Looking for the biaxial strain in the (0001) plane that puts the minimum direct gap of Ba3CaNb2O9 (P-3m1) at 2.813 eV to within 0.010 eV, using PBE calculations in VASP 6.6.1. The available settings are limited to 0, +1, +2 and +3 %, and the answer must be sought among these.

Run 1 at 0 % gives 2.892 eV.

Since the first run already used an extreme setting and its value was too high, the search can only move one way. +1 % is next and gives 2.820 eV. +1 % does it, with 2.820 eV. That is two runs in total.